Target refractive index for Li2Se (antifluorite): search over share of Se replaced by S

We search for the share of Se replaced by S that brings the refractive index of Li2Se (antifluorite) to 2.10, allowing 0.01, using PBEsol in Quantum ESPRESSO. Only the settings 0, 25, 50, 75 and 100 % can be computed, and the search is restricted to them.

The search begins at 25 %, which gives 2.08. Too low, but a single run does not tell us the direction. At 50 % the result is 2.05.

Drawing a straight line through the last two points gives about 8 %. The nearest setting we can use, 0 %, yields 2.10. This is within the tolerance, so the search stops here.